In this exercise we look for the biaxial strain in the (010) plane at which Al7Co2Ni5 (P2/m) has a mean nearest-neighbour distance of 2.475 Å, within 0.001 Å. The calculations are done with MACE-MPA-0 in MACE. Only the settings -1.2, 0, +1.2 and +2.4 % are open to calculation, so the search proceeds over this list alone.

We begin at 0 % and obtain 2.479 Å. At this stage the value is too high. It is known that stretching a crystal usually moves its atoms apart, and so the setting -1.2 % should bring the value closer to the target. The run gives 2.473 Å. The search therefore ends without a setting that satisfies the tolerance. Between the neighbouring settings -1.2 % and 0 % the result passes through the target of 2.475 Å, but neither run lands close enough to it. The best we can offer is -1.2 %, with 2.473 Å. Interpolating linearly between the two results, we would expect to reach the target at about -0.8 %.